Which biaxial strain in the (001) plane brings the mean nearest-neighbour distance of Ag (fcc) to 2.841 Å, give or take 0.004 Å? The calculations below, done with r2SCAN in the unnamed plane-wave code, settle it. Settings other than -3, -2, -1 and 0 % could not be run, so only those values are covered.

A first run at -1 % yields 2.873 Å. Here the physics helps: stretching a crystal usually moves its atoms apart. With the current value too high, the search moves to -3 %, giving 2.815 Å. Drawing a straight line through the last two points puts the target near -2.1 %. At -2 %, the closest setting available, the result is 2.844 Å. That is within tolerance of the target, so the search stops here.